The question was which of 9 crystals of space group Fm-3m that contain fluorine has a volume per atom of 16.50 Å³, within 0.50 Å³. The volume per atom had to be calculated with PBE in VASP for one candidate at a time.

Below is the mean atomic mass of every candidate, which did not need to be calculated:

| candidate | mean atomic mass (u) |
|---|---|
| KTl2MoF6 | 65.78 |
| Cs2RbInF6 | 58.01 |
| Cs2TlBiF6 | 79.32 |
| Cs2PbF6 | 65.22 |
| BiF3 | 66.49 |
| K2GaAgF6 | 36.98 |
| K2NiF6 | 27.88 |
| K2LiAlF6 | 22.61 |
| ScF3 | 25.49 |

In earlier results for crystals of space group Fm-3m that contain fluorine, the mean atomic masses and volumes per atom mostly rise together, a higher mean atomic mass going with a larger volume per atom. I used this when choosing among the candidates. I began with Cs2RbInF6, whose volume per atom came out as 22.37 Å³. That is too high, so I took a crystal with a lower mean atomic mass next: K2GaAgF6, with a mean atomic mass of 36.98 u. It gave 16.35 Å³. This is the crystal I was looking for, so the search ends here.